The aim is to find the biaxial strain in the (0001) plane at which Sb2TeSeS (R3m) has a volume per atom of 27.156 Å³ within 0.030 Å³, using PBE+D3(BJ) calculations in Quantum ESPRESSO 7.5. Runs are available only at -0.75, 0, +0.75 and +1.5 %.

The first run, at 0 %, gives 26.817 Å³.

The result so far is too low. Since stretching a crystal usually gives it more volume, the next run uses +0.75 %, which gives 27.000 Å³.

From the last two runs, a straight line places the target at roughly +1.39 %, so the nearest available setting, +1.5 %, is run next and gives 27.177 Å³.

The run at +1.5 % gives 27.177 Å³, which meets the target. In total, three runs were needed.